# Search among crystals that contain indium for a crystal with a specified maximum zone-centre phonon frequency without LO shift

Among 10 crystals that contain indium, the aim was to find one with a maximum zone-centre phonon frequency without LO shift of 208 cm⁻¹ within 10 cm⁻¹. The maximum zone-centre phonon frequency without LO shift was calculated for one candidate at a time with PET-OMAD-S in UPET. The table below lists the mean atomic mass, known in advance for each candidate.

| candidate | mean atomic mass (u) |
|---|---|
| Y2GaInAs4 (P4/mmm) | 83 |
| In6SbAs2P3 (P-4m2) | 88 |
| In3SbAs2 (P3m1) | 103 |
| In2GeTe4 (I-4m2) | 116 |
| AlIn3Sb3N (Pmm2) | 94 |
| InB4P5 (Cm) | 31 |
| AlIn4P5 (R3m) | 64 |
| InPd2P (Pmn2_1) | 90 |
| Sc3InC (Pm-3m) | 52 |
| ScInN2 (C2) | 47 |

Among crystals that contain indium, earlier results showed that the maximum zone-centre phonon frequency without LO shift was mostly lower where the mean atomic mass was higher, and candidates were chosen accordingly.

1. For InB4P5, the first crystal calculated, the result was 749 cm⁻¹.
2. The next candidate, In2GeTe4, was chosen for its higher mean atomic mass of 116 u, because the previous value was too high. It gave 160 cm⁻¹.
3. From the last two results, a straight line indicated a mean atomic mass of about 109 u. Of the crystals not yet calculated, In3SbAs2 (103 u) was closest and gave 206 cm⁻¹.

This value agreed with the target of 208 cm⁻¹ within the tolerance, and the crystal was taken as the one sought.